# Selection of a crystal from crystals of two elements by its minimum optical phonon frequency

This section identifies a crystal among 17 crystals of two elements whose minimum optical phonon frequency equals 233.80 cm⁻¹ within 10.00 cm⁻¹. Each candidate is calculated in turn with r2SCAN+D3(BJ) in GPAW 26.7.0.

The table below gives the volume per atom of every candidate from earlier calculations.

| candidate | structure | volume per atom (Å³) |
|---|---|---|
| CuS2 | R-3m | 15.99 |
| Bi2S3 | R-3m | 26.05 |
| ZrS2 | CdI2 type | 22.60 |
| HgI | I4/mmm | 35.68 |
| BiBr | C2/m | 34.97 |
| SiH | P-3m1 | 15.81 |
| InTe | P6_3/mmc | 35.70 |
| AsI3 | R-3 | 38.28 |
| GaSe | C2/m | 25.03 |
| InSe | P6_3/mmc | 29.43 |
| HgSe | P3_221 | 26.10 |
| SiTe2 | Ibam | 34.35 |
| PtSe2 | CdI2 type | 20.77 |
| GaSe | P-6m2 | 24.56 |
| TaS2 | R3m | 19.38 |
| Li2S | antifluorite | 15.09 |
| Li2Se | antifluorite | 17.53 |

The choice of candidates follows a trend seen in earlier results for crystals of two elements. In these, a larger volume per atom usually comes with a lower minimum optical phonon frequency. GaSe (C2/m) comes first, with a calculated minimum optical phonon frequency of 100.80 cm⁻¹. To bring the value up, we move to Li2Se, which has a smaller volume per atom (17.53 Å³). Its result is 295.88 cm⁻¹. A straight line through the last two results puts the target at a volume per atom of about 19.92 Å³. Of the remaining candidates, TaS2 comes closest (19.38 Å³) and gives 230.53 cm⁻¹. This crystal is therefore the one we look for, and the search ends.